The aim is to find, among 9 crystals of space group P4/mmm, one whose elastic constant C33 is 59.6 GPa to within 10.0 GPa. Each candidate is calculated in turn with PET-OMat-S, using UPET 0.3.1. Below is the volume per atom of each candidate, as found in earlier calculations.

```
candidate   volume per atom (Å³)
KYCr2O6                    11.28
Sr2NiOsO6                  12.67
HfTiV2C2N2                 10.16
TaAlCu2                    14.02
Co6WMo                     11.53
ZrHfCN                     12.34
MgPbBi2                    29.66
NbRu6Mo                    14.56
LaVSO2                     15.46
```

Among crystals of space group P4/mmm, a larger volume per atom has mostly gone with a lower elastic constant C33 in earlier results. We use that to guide the choice.

1. To start, we calculate TaAlCu2 and get 175.8 GPa.
2. The result is too high, so the next volume per atom should be larger. LaVSO2 has 15.46 Å³. It gives 242.6 GPa.
3. The result for LaVSO2 moved away from the target, against the rule of thumb, so the volume per atom is clearly not all that counts. We carry on with the search. Being too high, this points towards a larger volume per atom. The candidate MgPbBi2, with a volume per atom of 29.66 Å³, gives 63.1 GPa.

So this is the one, and no further candidates need checking.